Finding the share of Sn replaced by C that gives Si3Sn (P3m1) the wanted mean nearest-neighbour distance

I ran PET-OMat-S in UPET 0.3.1 to find the share of Sn replaced by C at which Si3Sn (P3m1) reaches a mean nearest-neighbour distance of 2.439 Å. The tolerance was 0.020 Å. Any run would have to use one of 0, 25, 50, 75 and 100 %.

At 25 %, the first result is 2.268 Å. That lies below the target. A second run at 50 % was needed to find the direction. It gives 2.173 Å. The result moved away from the target. The next run, at 0 % on the other side, gives 2.436 Å. That is close enough to the target of 2.439 Å, and I stopped there.